## Reaching a target minimum direct gap in CaBHO3 (P2_1/c) by adjusting the biaxial strain in the (001) plane

At what biaxial strain in the (001) plane does the minimum direct gap of CaBHO3 (P2_1/c) come to 5.009 eV, within 0.006 eV? Calculations with PBE in VASP answer this. The available settings are limited to -2, -1, 0, +1 and +2 %.

We start at +2 % and get 4.885 eV. The value from the first run, made at one end of the range of settings, is too low. The remaining candidates all lie on one side of it. Taking 0 % next, we get 4.958 eV.

From a straight line through the previous two runs, the estimate is about -1.4 %. The next run is at -1 %, as near to it as we can get, giving 4.990 eV. A straight line through the last two runs reaches the target at about -1.6 %. The nearest setting available is -2 %, which gives 5.020 eV. Neither -2 % nor -1 %, which are neighbours among the settings, gives a result within the tolerance, although the target of 5.009 eV lies between their results. The closest is -2 %, with 5.020 eV. A straight line between the two points reaches the target at about -1.6 %.